Calculations with PET-OMAD-S in UPET search 12 crystals of space group R3m for a transverse speed of sound of 2.895 km/s, within 0.080 km/s, one candidate at a time. The table below lists the mean atomic mass of each candidate, which is already known.

| candidate | mean atomic mass (u) |
|---|---|
| Be4CdS5 | 30.9 |
| HgSnTeSe | 131.5 |
| AlInBiAs | 106.4 |
| SnPb4TeSe4 | 139.1 |
| Ga2In5N7 | 58.0 |
| MgZnTe2 | 86.2 |
| Zn5Te2Se3 | 81.9 |
| Al4InSb5 | 83.2 |
| Ga8SbP5N2 | 53.9 |
| Ga4In3As5N2 | 73.3 |
| Si7GeSn2 | 50.7 |
| AlBAsN | 31.7 |

Among crystals of space group R3m, a higher mean atomic mass mostly goes with a lower transverse speed of sound, as earlier results show. The search uses this to pick candidates. The first candidate is Al4InSb5, and its transverse speed of sound is 2.429 km/s. Too low, so we pick a crystal with a lower mean atomic mass. The choice is Ga4In3As5N2, at 73.3 u, which gives 1.913 km/s. The result for Ga4In3As5N2 moves away from the target, against the rule of thumb, so the mean atomic mass is not all that matters. The search goes on. Since the value is too low, the search moves to AlBAsN, whose mean atomic mass is lower at 31.7 u. Its result is 4.541 km/s. From the last two results, a linear estimate places the target at a mean atomic mass of about 57.8 u. We choose Ga2In5N7, whose mean atomic mass of 58.0 u is nearest, and obtain 2.915 km/s. This crystal fits the target of 2.895 km/s, and the search concludes after four runs in total.